### Dependence of the volume per atom of Y2Ga8Co (P4/mmm) on biaxial strain in the (110) plane

We sought the biaxial strain in the (110) plane at which the volume per atom of Y2Ga8Co (P4/mmm) reaches 17.175 Å³, within 0.030 Å³, using LDA calculations in the unnamed code. No setting other than 0, +0.8, +1.6 and +2.4 % is accessible to the calculations.

The initial run at 0 % resulted in 16.788 Å³. So far the result is too low. It is known that stretching a crystal usually gives it more volume. The search therefore moves to +0.8 %. There the value is 16.976 Å³. The last two runs define a straight line that meets the target at roughly +1.65 %. The nearest setting we could use was +1.6 %, and it gave 17.171 Å³. This meets the tolerance. In total, the search required three runs.